Which of 11 crystals of four elements reaches a mean nearest-neighbour distance of 2.58 Å, within 0.02 Å? To answer this, I computed the mean nearest-neighbour distance of one candidate at a time with PET-MAD-S 1.6 in UPET 0.3.1.

For all candidates the mean atomic mass is available beforehand. I list it in the following table.

```
candidate    structure  mean atomic mass (u)
ScAl2GaN4         P3m1                 28.08
Sc2GeTe2Se2       Imm2                 82.24
Zn3CdTe2Se2       Fmm2                 90.21
Pd3PtSi3Ge          Pm                 83.90
HfNbPb2O6       P4/mmm                 78.18
Cs2NaAlF6        Fm-3m                 42.98
LaYAl2O6         I-42m                 37.78
Ta2SnPbS4        P-3m1                102.01
VWCN               R3m                 65.20
YScAlN3           Imm2                 33.81
ZrHfTiN3          P2/m                 59.93
```

For crystals of four elements, previous results indicate that the mean nearest-neighbour distance is mostly larger when the mean atomic mass is higher. This guided my selection.

I began with Cs2NaAlF6 and found a mean nearest-neighbour distance of 2.14 Å. The value falls short of the target. I therefore chose a candidate with a higher mean atomic mass, namely Pd3PtSi3Ge (83.90 u), and obtained 2.45 Å. Drawing a straight line through the two most recent points, I expect the target at a mean atomic mass of roughly 101.06 u. I therefore calculated Ta2SnPbS4, whose mean atomic mass of 102.01 u is the closest left, and obtained 2.58 Å. At 2.58 Å, the 2.58 Å target is met by Ta2SnPbS4. In all, the search required three runs.